# Films that contain oxygen with a given ionisation energy

This entry searches 17 films that contain oxygen for an ionisation energy of 5.517 eV within 0.100 eV. Each candidate is calculated in turn with r2SCAN in the unnamed code. The crystal structures were relaxed beforehand with PBE. The following values of band gap come from earlier calculations on the candidates.

| candidate | crystal structure | film | band gap (eV) |
|---|---|---|---|
| HfWO4(100) | Pmn2_1 | 6.1 Å | 0.353 |
| CoAgO2(11-20) | P6_3/mmc | 5.8 Å | 0.476 |
| La2AlFeO6(11-20) | R-3 | 11.1 Å | 1.381 |
| NaLaSeO(11-20) | R3m | 16.0 Å | 2.122 |
| NaFeO2(11-20) | R-3m | 9.2 Å | 0.628 |
| KBrO3(11-20) | R3m | 18.1 Å | 4.508 |
| SrCaTi2O6(100) | I-42m | 10.9 Å | 2.974 |
| TiVO4(010) | Pmn2_1 | 3.7 Å | 0.411 |
| SrMgO2(001) | Pnma | 5.7 Å | 3.408 |
| MgZn3O4(11-20) | R-3m | 7.6 Å | 0.595 |
| RbLuSO(11-20) | R3m | 5.5 Å | 2.426 |
| ZnO(10-10) | – | 14 Å, Zn at the surface | 1.208 |
| AlInO3(11-20) | R3m | 6.6 Å | 2.058 |
| Ta2O5(010) | Pmmn | 19.7 Å | 1.548 |
| SnO2(0001) | P3_221 | 12.8 Å | 1.906 |
| LiNbO3(11-20) | R3c | 10.4 Å | 3.550 |
| Li2VO3(010) | Cc | 4.2 Å | 0.795 |

In earlier results for films that contain oxygen, those whose band gap is larger mostly have a higher ionisation energy. The selection follows this rule, restricted to films that contain oxygen. Starting with AlInO3(11-20), the calculated ionisation energy is 6.771 eV. The result exceeds the target. Next is Li2VO3(010), whose band gap is smaller at 0.795 eV, and it gives 3.433 eV. Drawing a straight line through the last two results gives a band gap near 1.584 eV. Ta2O5(010), with 1.548 eV, is the closest left and gives 5.909 eV. A linear estimate through the last two points gives a band gap of about 1.429 eV, so La2AlFeO6(11-20), at 1.381 eV, is next. It yields 5.488 eV. The value lies within the tolerance, so this crystal is the answer to the search.